The task is to find, among 8 crystals that contain molybdenum, a crystal with a Drude plasma energy of 2.4 eV within 0.1 eV. We use LDA in VASP and treat the candidates one by one.

The table below lists the volume per atom for every candidate, taken from earlier calculations.

| candidate | structure | volume per atom (Å³) |
|---|---|---|
| NbMo2 | CdI2 type | 15.789 |
| NbMo | P4/mmm | 16.385 |
| NbMo | CsCl type | 16.035 |
| WMo | CsCl type | 15.306 |
| TiMo | CsCl type | 14.882 |
| W3Mo | Fm-3m | 15.414 |
| MoSi2 | I4/mmm | 13.137 |
| MoP | WC type | 13.998 |

Within crystals that contain molybdenum, a crystal with a larger volume per atom mostly also has a higher Drude plasma energy, according to earlier results. The choice of the next candidate rests on this.

The search starts with NbMo (CsCl type). Its Drude plasma energy is 8.8 eV.

Since the result exceeds the target, the next candidate has a smaller volume per atom. We take MoSi2 (13.137 Å³) and find 2.4 eV.

Here the result agrees with the target of 2.4 eV, which identifies this crystal as the one sought.